# Following the band gap of Cs3TaO8 (I-42m) as the biaxial strain in the (110) plane changes, up to the target value

We want the biaxial strain in the (110) plane at which Cs3TaO8 (I-42m) has a band gap of 5.342 eV, give or take 0.009 eV. To find it we run HSE06@PBE calculations with GPAW. The geometries used here come from an earlier relaxation with r2SCAN. We're limited here, because the only settings available for a run are -1.5, 0, +1.5 and +3 %.

First we try 0 %. That gives 5.412 eV.

That's above the target. Since one run can't tell us the direction, we add a run at +1.5 %, which gives 5.342 eV.

So we have hit the target of 5.342 eV within the tolerance, and it took two runs in total.